## Finding the strain along [100] under uniaxial stress at which ZrIn2F6 (C2/m) reaches a target density

Target: a density of 4.131 g/cm³ (tolerance 0.004 g/cm³) for ZrIn2F6 (C2/m), to be reached by adjusting the strain along [100] under uniaxial stress. Method PET-MAD-S 1.6, code UPET 0.3.1. Calculations are limited to -2, -1, 0, +1 and +2 %.

Run 1, at -1 %: 4.154 g/cm³. The search moves to 0 %, because the value is too high and stretching a crystal usually lowers its density. At 0 % the result is 4.133 g/cm³. This is within the tolerance, and the search ends after two runs.